Adjusting the biaxial strain in the (001) plane to set the density of Ta2NbN3 (Cm)

We sought the biaxial strain in the (001) plane at which the density of Ta2NbN3 (Cm) reaches 12.80 g/cm³, within 0.01 g/cm³, using MACE-MPA-0 calculations in MACE. Runs can be carried out only at -2.4, -1.6, -0.8 and 0 %, with no intermediate settings.

A first calculation at 0 % gives a value of 12.61 g/cm³. With the current value too low, the choice of the next setting follows from the fact that stretching a crystal usually lowers its density. Accordingly, -1.6 % is calculated next and yields 12.80 g/cm³. With this result inside the tolerance, the search stops, having taken two runs in total.